Finding the strain along [001] under uniaxial stress that gives GeSnO4 (Cmmm) a desired minimum direct gap

To find out which strain along [001] under uniaxial stress gives GeSnO4 (Cmmm) a minimum direct gap of 1.20 eV, within 0.02 eV, we carry out a series of PBEsol calculations in GPAW. Calculations are available only at the following settings: -3, -1.5, 0, +1.5 and +3 %.

At -1.5 %, the first run gives 1.08 eV. The value is below the target, but a single run does not show the direction, so we try +1.5 % next and obtain 0.86 eV.

A straight line through the last two runs reaches the target at about -3.1 %. The nearest available setting is -3 %, which gives 1.19 eV. With that, the target is met within the tolerance, and the search ends.